**Finding the biaxial strain in the (001) plane at which TiNbN2 (P4/mmm) reaches the wanted volume per atom**

At what biaxial strain in the (001) plane does TiNbN2 (P4/mmm) reach a volume per atom of 9.94 Å³, to within 0.03 Å³? I run HSE06 calculations in VASP to answer that. Keep in mind that the setup allows -1.6, -0.8, 0, +0.8 and +1.6 % and nothing else.

The first result, at +1.6 %, is 10.20 Å³. The value so far is too high. Since stretching a crystal usually gives it more volume, I move to +0.8 %, which gives 10.08 Å³. Drawing a straight line through the last two results, I expect the target near -0.13 %. I run the nearest available setting, 0 %, and get 9.95 Å³. This meets the target 9.94 Å³ within the tolerance, so no further runs are needed.